The aim is the thickness of a film with (101) faces giving Na4SeS (P4/mmm) a minimum direct gap of 2.61 eV, within 0.01 eV, found by LAK calculations in VASP. Structural relaxation preceded the calculations and was done with r2SCAN. The runs are restricted to 3.8, 7.7, 11.5 and 15.3 Å.

A first calculation at 15.3 Å yields 2.86 eV. A value above the target at the outermost setting leaves settings on one side only. The next, 7.7 Å, yields 2.78 eV. A further step, to 3.8 Å, yields 2.61 eV. The result matches the target of 2.61 eV within the tolerance, so the search ends after three runs.